Finding the share of Ta replaced by Bi that gives Ta2O5 (Cmmm) a set lattice parameter c

Goal: a lattice parameter c of 3.9154 Å ± 0.0030 Å for Ta2O5 (Cmmm), by varying the share of Ta replaced by Bi. Calculations: MACE-MPA-0, MACE. The calculations can be run at 0, 8.33, 12.5 and 25 % and at no other setting.

First, at 8.33 %, the result is 3.9077 Å. Too low, so a probe at 25 % follows and gives 3.9407 Å. A linear estimate puts the target at about 12.2 %, so 12.5 % is next and gives 3.9158 Å. The target of 3.9154 Å is met within the tolerance, and the search stops here.